**The volume per atom of Al2AsP (P3m1) as a function of strain along [0001] under uniaxial stress: work so far**

The question for Al2AsP (P3m1) is at which strain along [0001] under uniaxial stress its volume per atom reaches 21.59 Å³, within 0.02 Å³. We answer it with PET-MAD-S 1.6 calculations in UPET 0.3.1. Only the settings -3, -2, -1 and 0 % are available for runs.

The search begins at -2 %, with a result of 21.45 Å³.

Our current value was too low. Physics helps here: stretching a crystal usually gives it more volume. That fixes the side of the next setting, -1 %, and the run there gave 21.59 Å³. This lies close enough to the target value of 21.59 Å³, so no further runs are needed.